For MgZnSn2O6 (R3) we set out to find the biaxial strain in the (0001) plane at which its volume per atom reaches 11.65 Å³, within 0.03 Å³, by calculation with PBE in VASP. Only the settings -2, -1, 0, +1 and +2 % were available for runs, and no values between them have been computed.

The search opened with a run at -2 %, which gave 11.51 Å³. The value obtained so far was too low, and since stretching a crystal usually gives it more volume, the search moved to 0 %, which gave 11.80 Å³.

A linear estimate from the latest two points places the target at roughly -1.0 %, and the run at the nearest setting, -1 %, returned 11.66 Å³. That is close enough to the target of 11.65 Å³, and no further runs were needed.